The aim is to find the shear strain between [11-20] and [1-100] for which Al2GaB3N6 (P3m1) has a minimum direct gap of 3.473 eV, to within 0.010 eV. Calculations with PBEsol, carried out in VASP 6.6.1, serve this purpose. For this purpose, computations are limited to the values 0, +1.5, +3 and +4.5 %.

A first calculation is carried out at 0 % and returns 3.608 eV.
The search began at the edge of the range of settings, where the computed value proved too high. All remaining candidates lie on a single side, and among them +3 % is examined next, with a result of 3.476 eV.
This value lies within the tolerance, and the search concludes.